Finding the pressure that sets the minimum direct gap of LiHfTiBiO6 (F-43m)

Calculations with PBEsol in Quantum ESPRESSO 7.5 are used to locate the pressure at which the minimum direct gap of LiHfTiBiO6 (F-43m) equals 1.458 eV to within 0.010 eV. Runs are available only at 0, 3, 6, 9 and 12 GPa.

The search starts at 0 GPa, where the value is 1.350 eV. With the first run at an end of the range and its result too low, the remaining candidates lie on one side. 3 GPa is run next and gives 1.405 eV. A linear estimate from the last two runs puts the target near 5.9 GPa. The closest setting available is 6 GPa, and it yields 1.457 eV. This meets the target of 1.458 eV within the allowed deviation. No further runs are needed.